The task was to identify which of 14 crystals that contain lead has a volume per atom of 27.71 Å³ within 0.60 Å³. The volume per atom was computed successively for individual candidates with PBEsol in VASP. For all candidates, the mean atomic mass is known in advance, as listed below.

```
candidate	structure	mean atomic mass (u)
La2SnPbO6	R-3	70.0
Hg4Pb4SeS7	Cm	120.9
HfRuPb2O6	P4/mmm	79.0
SnPb4Se4S	C2/m	129.5
MoPb3O8	Immm	70.5
Zn5PbS6	P3m1	60.5
Si3Pb	P-3m1	72.9
ZrRuSnPbO6	Imm2	61.4
SnPbO3	R3c	74.8
Pb2OF5	C2/m	65.7
Ba2PbO4	I4/mmm	78.0
ZrPbN2	R-3m	81.6
Pb2TeS	P4/mmm	143.5
Pb5Se3S2	C2/m	133.7
```

For crystals that contain lead, earlier results indicate that the volume per atom is mostly larger where the mean atomic mass is higher. The search made use of this relation.

The first candidate, SnPbO3, gives a volume per atom of 13.64 Å³.

Since the result is too low, Pb2TeS, whose mean atomic mass is higher at 143.5 u, was calculated next, giving 29.80 Å³.

A straight line through the two most recent results meets the target at a mean atomic mass near 134.6 u. The nearest remaining candidate, Pb5Se3S2 with 133.7 u, gives 27.29 Å³.

With the tolerance met, this crystal is identified as the one sought.